Which strain along [010] under uniaxial stress yields the wanted volume per atom in Zn3CdTeSe3 (Cm)

Which strain along [010] under uniaxial stress gives Zn3CdTeSe3 (Cm) a volume per atom of 25.137 Å³? A deviation of up to 0.020 Å³ is accepted. The volume per atom is calculated with PBEsol in VASP 6.6.1. Calculations can be done for -3.6, -2.4, -1.2 and 0 % and for no other setting.

Start at -1.2 %. This gives 25.029 Å³.

The value so far is too low. Since stretching a crystal usually gives it more volume, the next setting is 0 %. It gives 25.149 Å³. That is within the tolerance, so no further run is needed. Total: two runs.